# Finding the strain along [1-100] under uniaxial stress that gives Mo2SeS3 (P3m1) a target uniaxial stress

Runs with MACE-MPA-0+D3(BJ) in MACE are used to find the strain along [1-100] under uniaxial stress at which the uniaxial stress of Mo2SeS3 (P3m1) equals -3.625 GPa within 0.700 GPa. Calculations are available only at the following settings: -3, -1.5, +1.5 and +3 %.

The first run, at +3 %, gives 7.063 GPa. The value so far is too high. Since more stretching needs more tensile stress, the next run moves to -1.5 %, which gives -3.885 GPa. The result is close enough to the target of -3.625 GPa, and the search stops here. Interpolating between the runs puts the exact value of -3.625 GPa at about -1.39 %.